In this example we ask at which strain along [110] under uniaxial stress the transverse strain of W7Mo (P-4m2) reaches −0.3 %, within 0.1 %. We answer the question with calculations using EAM in LAMMPS. It should be kept in mind that runs are possible at -2, -1, +1 and +2 % and at no other settings.

Our starting point is +2 %, which gives −0.6 %. The current value is too low. From physics we expect the following: a crystal that is stretched in one direction usually shrinks across it. Following this, we continue with −1 % and obtain 0.3 %. A straight line through the last two results reaches the target at about +1.0 %. The nearest available setting is +1 %, which gives −0.3 %. The result meets the target of −0.3 % within the tolerance, and no further runs are needed.

All of the calculations described above are gathered below, listed in the order in which they were made.

| strain (%) | transverse strain (%) |
|---|---|
| 2 | −0.6 |
| −1 | 0.3 |
| 1 | −0.3 |